This search asks which of 15 crystals of space group P4/mmm that contain rhodium reaches a maximum zone-centre phonon frequency without LO shift of 380.3 cm⁻¹, with a tolerance of 7.0 cm⁻¹. The calculations use PET-OMAD-S in UPET and treat the candidates one by one. The table below gives the mean atomic mass of each candidate, a value we already know before the search begins.

| candidate | mean atomic mass (u) |
|---|---|
| AlCuRh2 | 74.09 |
| RhIr | 147.56 |
| Al2RhIr | 87.27 |
| TaNbRh6 | 111.41 |
| AlRh2W | 104.16 |
| Al4CuRh | 45.73 |
| Al2PtRh | 87.99 |
| NbAlRh2 | 81.43 |
| RhRe | 144.56 |
| NbCo2Rh | 78.42 |
| NbRh | 97.91 |
| TaCo2Rh | 100.43 |
| Ti2Al2RhRu3 | 69.48 |
| NbAg2Rh | 102.89 |
| Al2CuRh | 55.10 |

To choose among the candidates, we rely on earlier results for crystals of space group P4/mmm that contain rhodium. In those, a higher mean atomic mass has mostly been accompanied by a lower maximum zone-centre phonon frequency without LO shift.

Our first choice is NbAg2Rh. Its maximum zone-centre phonon frequency without LO shift turns out to be 221.4 cm⁻¹.

The result is too low. Following our rule, we turn to Al2CuRh, which has a lower mean atomic mass of 55.10 u, and obtain 363.5 cm⁻¹.

Estimate by straight line: mean atomic mass ≈ 49.45 u. Next Al4CuRh (45.73 u): 384.9 cm⁻¹.

That is close enough to 380.3 cm⁻¹, which makes this crystal the one we wanted. We needed three runs to find it.